Among 8 crystals that contain arsenic, one with a minimum direct gap of 0.78 eV, within 0.04 eV, is sought. Candidates are calculated one at a time with PBEsol in GPAW. The table lists the volume per atom of each candidate from earlier calculations.

| candidate | structure | volume per atom (Å³) |
|---|---|---|
| RuAsS | P2_1/c | 15.928 |
| KZnAs | P-6m2 | 25.950 |
| AlGa6SbAs6 | Cm | 23.795 |
| B3SbAs2 | P3m1 | 14.981 |
| AlGa2As3 | I-4m2 | 23.012 |
| Al5As4P | Imm2 | 22.448 |
| Mg6As3P | R-3m | 22.871 |
| Na3As2PI2 | Fmm2 | 31.860 |

Among crystals that contain arsenic, a larger volume per atom mostly goes with lower values of minimum direct gap, according to earlier results. The search uses this.

The first candidate is B3SbAs2, with a minimum direct gap of 1.58 eV. This is above the target. A candidate with a larger volume per atom should help, and AlGa6SbAs6 has one, at 23.795 Å³. Its result is 0.29 eV. Through the last two results, a straight line meets the target near a volume per atom of 20.447 Å³. Al5As4P, with 22.448 Å³, is closest of those left and gives 1.30 eV. A straight line through the last two results puts the target at a volume per atom of about 23.142 Å³. Of the crystals left, AlGa2As3 comes nearest (23.012 Å³), and it gives 0.81 eV. That meets the target of 0.78 eV, and the search stops after four runs.